Among 11 crystals of space group P-3m1, is there one whose transverse speed of sound comes to 1.52 km/s, within 0.10 km/s? The transverse speed of sound of each candidate is worked out in turn, using PET-OMAD-S in UPET.

Earlier calculations already give the mean nearest-neighbour distance of each candidate, as the table below shows.

```
candidate   mean nearest-neighbour distance (Å)
WMo2O9                                     1.90
InAu2Sn                                    2.80
Sc3C2I                                     2.41
TaMoC2                                     2.21
Cs3BrCl2                                   3.54
Sc3Ag2Ir                                   2.82
Zr2Nb4C3                                   2.21
IrRu                                       2.63
Ca3TlCd2                                   3.27
Ti3Mo3C2O4                                 2.16
Lu2ScZn9                                   2.85
```

The choice is guided by what earlier results show for crystals of space group P-3m1: those with a larger mean nearest-neighbour distance mostly have a lower transverse speed of sound.

First up is Sc3Ag2Ir: its transverse speed of sound comes out at 2.26 km/s.

That is too high, so the next candidate should have a larger mean nearest-neighbour distance: Ca3TlCd2, with 3.27 Å. It gives 1.95 km/s.

Too high, so we turn to a larger mean nearest-neighbour distance, choosing Cs3BrCl2 (3.54 Å), which gives 1.48 km/s.

With that result, the search has found its crystal, after three runs.